## Reaching a target band gap for NaCrO2 (C2/m) by varying the pressure

At which pressure does the band gap of NaCrO2 (C2/m) reach 1.761 eV, within 0.010 eV? We answer this with revTPSS calculations in VASP 6.6.1. The geometries were taken from an earlier relaxation carried out with PBEsol. Runs are only possible at the following settings: 0, 4, 8 and 12 GPa.

A first calculation at 12 GPa yields 1.693 eV. Next came 4 GPa, which gave 1.837 eV. It was chosen because the first run, made at the outermost setting, had produced a value that was too low, leaving only the settings on one side. A straight line through the last two runs reaches the target at about 8.2 GPa. The nearest available setting is 8 GPa, which gives 1.765 eV. The result falls within the tolerance, which completes the search in three runs.